## Finding the pressure that gives AlIr (CsCl type) the wanted density

At which pressure does the density of AlIr (CsCl type) come to 13.928 g/cm³, within 0.020 g/cm³? Calculations with PET-OMAD-S in UPET answer this. Runs can only be set up at the following settings: 0, 2.5, 5 and 7.5 GPa.

The first run, at 2.5 GPa, gives 13.777 g/cm³. So far the result is too low, and it is known that pressure raises the density. The search therefore continues with 7.5 GPa and obtains 14.056 g/cm³.

Taking a straight line through the last two points, the target falls at about 5.2 GPa. Running at the nearest setting, 5 GPa, gives 13.919 g/cm³. Since this is within the tolerance, no further runs are needed. In total the search took three runs.

For reference, here are the runs just described, listed in the order in which they were done.

```
pressure (GPa),density (g/cm³)
2.5,13.777
7.5,14.056
5,13.919
```